Band gap screening of crystals that contain gallium

The task is to find which of 9 crystals that contain gallium has a band gap of 1.1 eV, within 0.1 eV. We calculate the band gap one candidate at a time with revPBE in GPAW. The crystal structures come from an earlier relaxation with PBEsol.

We have the mean atomic mass for all candidates in advance, as listed here.

| candidate | mean atomic mass (u) |
|---|---|
| Ga2InSb3 (P6_3mc) | 103.3 |
| AlGa5P6 (Cm) | 46.8 |
| Al2GaInO6 (Cm) | 33.5 |
| YAl4GaN6 (Cm) | 29.2 |
| GaFeSb2O6 (R3) | 46.5 |
| Ga5Sb2AsP2 (Pm) | 72.9 |
| Ga2AsP (P3m1) | 61.3 |
| Ga2InAs3 (P6_3mc) | 79.8 |
| GaAlSb2 (R-3m) | 85.1 |

Among crystals that contain gallium, those with a higher mean atomic mass mostly have a smaller band gap, according to earlier results. We use this to choose the next candidate. We start with Ga2InAs3, which gives 0.0 eV. Too low. The next choice is Ga2AsP, with a lower mean atomic mass of 61.3 u, and it returns 1.0 eV. That value meets the target, which identifies this crystal and ends the search.